**Search over biaxial strain in the (100) plane for a target density of W3MoO12 (Pmm2)**

Calculations with MACE-MPA-0 in MACE 0.3.16 are used to find the biaxial strain in the (100) plane at which the density of W3MoO12 (Pmm2) comes to 6.064 g/cm³, within 0.008 g/cm³. The runs are limited to -0.75, 0, +0.75 and +1.5 %, and no other settings can be calculated.

A first run was made at +0.75 %, giving 5.954 g/cm³. It is known that stretching a crystal usually lowers its density. As the current value is too low, 0 % is chosen for the next run, and a value of 6.007 g/cm³ is obtained.

According to a straight line through the last two points, the target lies at about −0.81 %. A run at the nearest setting, −0.75 %, yielded 6.059 g/cm³. The tolerance is met, so the search is ended here.